At which pressure does the lattice parameter c of Hf3Ti3C4 (P3m1) come to 15.0596 Å, within 0.0300 Å? Calculations with PBEsol in VASP 6.6.1 answer the question. A run is possible at 0, 4, 8, 12 and 16 GPa, and at no setting in between or beyond.

The first run, at 0 GPa, gives 15.6311 Å. The current value is too high, and pressure usually shortens the lattice parameters. The search therefore continues with 8 GPa, where it finds 15.3176 Å.

A linear estimate from the last two runs puts the target near 14.6 GPa. We run at 16 GPa, the closest setting available, and obtain 15.0751 Å. That matches the target of 15.0596 Å within the tolerance, and the search ends after three runs.